This entry records a search for the biaxial strain in the (0001) plane at which NiPdGe (P3m1) attains a strain normal to the plane of −1.66 % to within 0.30 %, using MACE-MPA-0 in MACE 0.3.16. Calculations for this entry are available only at -1.6, -0.8, +0.8 and +1.6 %.

A first calculation at −0.8 % returns 1.56 %. Given that a crystal that is stretched in a plane usually gets thinner across it, a result that is too high calls for a move toward +1.6 %. The run there gives −3.50 %. Taking a straight line through the previous two runs, the target falls at about +0.73 %, and the closest setting that can be used, +0.8 %, produces −1.60 %. With this the result falls inside the tolerance, so no further runs are needed.